## Reaching a target minimum direct gap in GaAlP2 (P3m1) by adjusting the strain along [0001] under uniaxial stress

We want to find the strain along [0001] under uniaxial stress at which GaAlP2 (P3m1) has a minimum direct gap of 1.508 eV, give or take 0.009 eV. To find it, we run PBEsol calculations in VASP. The available settings are limited to -2, -1, 0, +1 and +2 %.

We start at 0 % and get 1.560 eV. Too high so far. To see which way the value moves, we make a second run at +1 %, which gives 1.597 eV. From a straight line through the previous two runs, the estimate is about -1.4 %. The next run is at -1 %, as near to it as we can get, giving 1.506 eV. The result is close enough to the target, so we are done after three runs.